Aim: among 8 crystals of space group P-6m2, find one with a density of 8.8 g/cm³ (tolerance 0.1 g/cm³). Each candidate is calculated in turn with AM05, using SIESTA.

Each candidate's mean atomic mass, known beforehand, is listed below.

| candidate | mean atomic mass (u) |
|---|---|
| TaInSe2 | 113.43 |
| NbMoN2 | 54.22 |
| VMoN2 | 43.73 |
| Li6SeC | 16.58 |
| TaMoN2 | 76.23 |
| InCu9Sn2 | 77.01 |
| YHSe | 56.30 |
| InNi9Sn2 | 73.37 |

For crystals of space group P-6m2, a higher mean atomic mass has mostly gone with a higher density in earlier results. This guides the choice here. Run 1: TaMoN2, with a density of 12.4 g/cm³. Since the last result is too high, tried NbMoN2 (a lower mean atomic mass, 54.22 u) and got 8.8 g/cm³. Match found: this is the crystal that was looked for. Search closed.